For YSc5N6 (Pmmm), the volume per atom is to be brought to 11.74 Å³, within 0.03 Å³, by choice of biaxial strain in the (001) plane. Each run is a calculation with PBEsol in VASP 6.6.1. Only the following settings are available for calculation: -1.6, -0.8, 0, +0.8 and +1.6 %.

First run: +0.8 %, result 11.87 Å³. The current result is too high. It is known that stretching a crystal usually gives it more volume. The search therefore moves to −0.8 %, which yields 11.58 Å³. A line through the last two points meets the target at about +0.08 %. The run at 0 %, the nearest setting, yields 11.72 Å³. This meets the target 11.74 Å³ within the tolerance. The search ends, having taken three runs.